## Which biaxial strain in the (010) plane gives Sb2Se3 (Pnma) the band gap we want

I search for the biaxial strain in the (010) plane that gives Sb2Se3 (Pnma) a band gap of 0.85 eV, within 0.01 eV. The runs use PBEsol+D3(BJ) in SIESTA. The geometries are those relaxed with HSE06+D3, a separate step with another method. Keep in mind that the setup allows -3, -2, -1 and 0 % and nothing else.

At 0 %, the first run comes out at 0.89 eV. The first run was made at an extreme of the available settings, and the value obtained was too high. Only the settings on one side therefore remain, and -1 % is taken next. It gives 0.86 eV. So -1 % does it, with 0.86 eV, after two runs.